### BaPbF6 (R-3m): the biaxial strain in the (0001) plane that gives a chosen maximum zone-centre phonon frequency without LO shift

This search looks for the biaxial strain in the (0001) plane that gives BaPbF6 (R-3m) a maximum zone-centre phonon frequency without LO shift of 505.55 cm⁻¹, within 0.60 cm⁻¹. All runs use PBEsol in Quantum ESPRESSO 7.5. Calculations can be done for -0.8, 0, +0.8 and +1.6 % and for no other settings.

Run 1, at 0 %: 510.13 cm⁻¹. Above target. With one point the trend is unknown, so +1.6 % is tried next. Result: 502.04 cm⁻¹. The last two points on a straight line give about +0.91 % for the target. The run goes to +0.8 %, the nearest option, and gives 505.89 cm⁻¹. The target was 505.55 cm⁻¹. This result is within the tolerance. No further runs are needed.